Screening crystals of space group R3m by formation energy

Target: a formation energy of -0.8181 eV/atom, within 0.0200 eV/atom. Candidates: 15 crystals of space group R3m. Each is calculated in turn with PBE+D3(BJ) in Quantum ESPRESSO 7.5. Known values of the mean nearest-neighbour distance, from earlier calculations:

| candidate | mean nearest-neighbour distance (Å) |
|---|---|
| CdHgTeSe | 2.7080 |
| MgZnBrN | 2.2856 |
| Al2B2SbN3 | 1.7897 |
| ZnCd2HgSe2S2 | 2.4931 |
| ZnSiN2 | 1.7785 |
| ZnSnSe2 | 2.5627 |
| InBi3Se3S3 | 2.7866 |
| GaBiTeSe2 | 2.7961 |
| HgPbSe2 | 2.7183 |
| GePbAs2 | 2.5308 |
| AlGa3Ag4Se4O4 | 2.3619 |
| CuBiAsCl | 2.4482 |
| AlCuSeO | 2.1862 |
| RbNaCl2O8 | 1.6969 |
| Al2TeSe2 | 2.5964 |

For crystals of space group R3m, earlier results link a larger mean nearest-neighbour distance to a higher formation energy in most cases, which helps pick the next candidate.

GaBiTeSe2 comes first. Its formation energy is -0.3055 eV/atom.

The last result is too high. A smaller mean nearest-neighbour distance points to AlCuSeO (2.1862 Å), which gives -0.8262 eV/atom.

This is the crystal that was looked for, so the search ends.